The question for this entry: at which biaxial strain in the (0001) plane does the volume per atom of TiSe2 (CdI2 type) reach 19.67 Å³, within 0.04 Å³? We answer it with LDA calculations in CP2K 2026.2. Runs are possible only at -1.5, -0.75, 0, +0.75 and +1.5 %.

Starting point: 0 %, which gives 20.10 Å³.

Our last value was too high, and since stretching a crystal usually gives it more volume, we know where to look next. The run at -0.75 % gives 19.89 Å³.

Drawing a straight line through the last two points puts the target near -1.54 %. So we go to -1.5 %, which gives 19.69 Å³.

The result lies within the tolerance, and we stop the search at this point.